Calculations with PET-OMat-S, run in UPET, are used to find the biaxial strain in the (0001) plane that brings the volume per atom of SiSnC2 (P3m1) to 13.579 Å³, allowing 0.040 Å³ either way. Any answer has to come from a short list, since runs are available at -1.6, -0.8, 0, +0.8 and +1.6 % and nowhere in between.

At 0 %, the starting point, the result is 13.394 Å³. At this point the value is too low. It is well established that stretching a crystal usually gives it more volume, so +0.8 % is the sensible next step. It gives 13.577 Å³. This falls within the tolerance of the target, and the search ends after two runs.